Strain along [001] under uniaxial stress and the volume per atom of Ti7CoCu8 (Pmm2): locating a target value

Exercise: at which strain along [001] under uniaxial stress does the volume per atom of Ti7CoCu8 (Pmm2) reach 13.786 Å³, within 0.010 Å³? We answer this with calculations using r2SCAN in VASP. Calculations are available only at -3, -1.5, 0, +1.5 and +3 %.

The first setting is 0 %. The value there is 13.741 Å³. We have a value that is too low. It is known that stretching a crystal usually gives it more volume. This points to +1.5 % as the next setting. That run gives 13.788 Å³. That is within the tolerance, and no further run is needed. The exact target of 13.786 Å³ would lie at about +1.44 %, by interpolation between the runs.